**Formation energy among crystals of three elements**

We have 8 crystals of three elements. We want one whose formation energy is 0.18 eV/atom, give or take 0.02 eV/atom. Candidates are calculated one by one with mBEEF in VASP. The table below gives the known mean atomic mass of each candidate.

```
candidate  structure  mean atomic mass (u)
HfWO4         I4_1md                 71.05
Al2CS          P-4m2                 24.51
NaLi2P       Heusler                 16.96
CdSiAs2        I-42d                 72.58
GaNi4Ge3       Im-3m                 65.30
W3PN2          P-62c                101.75
Mg2Sc6N        Fm-3m                 36.93
Al2TeC         P-4m2                 48.39
```

For crystals of three elements, earlier results link mean atomic mass and formation energy. Where the mean atomic mass is higher, the formation energy is mostly higher too. That steers the search. Our first choice is GaNi4Ge3. The calculation gives -0.21 eV/atom. That is too low. So we pick a crystal with a higher mean atomic mass: CdSiAs2, whose mean atomic mass is 72.58 u. It gives -0.19 eV/atom. A higher mean atomic mass should bring the value up. So we try W3PN2, at 101.75 u. The result is 0.18 eV/atom. That is the crystal we wanted. It took three runs.